**Which of the crystals of space group C2/m that contain tungsten has the transverse speed of sound we want**

Here is how I searched the 12 crystals of space group C2/m that contain tungsten for one with a transverse speed of sound of 2.77 km/s, to within 0.08 km/s. Each transverse speed of sound was calculated separately with PET-OMat-S in UPET. For each candidate, the mean nearest-neighbour distance is known from earlier calculations. Here they are:

```json
[
  {"candidate": "TiAl6W", "mean nearest-neighbour distance (Å)": 2.6950},
  {"candidate": "Ru2W3Si10", "mean nearest-neighbour distance (Å)": 2.5315},
  {"candidate": "NiWSi4", "mean nearest-neighbour distance (Å)": 2.3679},
  {"candidate": "Hf2W3Si10", "mean nearest-neighbour distance (Å)": 2.6189},
  {"candidate": "Ta5WC6", "mean nearest-neighbour distance (Å)": 2.2243},
  {"candidate": "WMo3N4", "mean nearest-neighbour distance (Å)": 2.1770},
  {"candidate": "ZrHf2WC4", "mean nearest-neighbour distance (Å)": 2.2557},
  {"candidate": "TaNbW2", "mean nearest-neighbour distance (Å)": 2.7797},
  {"candidate": "CrW7", "mean nearest-neighbour distance (Å)": 2.7192},
  {"candidate": "W2MoSi4Ge2", "mean nearest-neighbour distance (Å)": 2.6202},
  {"candidate": "Ni2Pt2W", "mean nearest-neighbour distance (Å)": 2.6082},
  {"candidate": "TiIn6W", "mean nearest-neighbour distance (Å)": 2.9822}
]
```

Since earlier results for crystals of space group C2/m that contain tungsten show that a larger mean nearest-neighbour distance mostly comes with a lower transverse speed of sound, I let this guide the choice.

1. For Hf2W3Si10, the first one I calculated, the result was 3.46 km/s.
2. To bring the value down, the next candidate needed a larger mean nearest-neighbour distance, so I took TaNbW2 (2.7797 Å), which gave 2.07 km/s.
3. The last two results, joined by a straight line, point to a mean nearest-neighbour distance of about 2.6987 Å. Among the remaining crystals TiAl6W is closest, with 2.6950 Å, and it gave 4.11 km/s.
4. A linear estimate from the last two results gives a mean nearest-neighbour distance of roughly 2.7506 Å, so I took CrW7, the nearest of those left at 2.7192 Å, and got 2.75 km/s.

That matches 2.77 km/s, so this crystal is the one the search was after.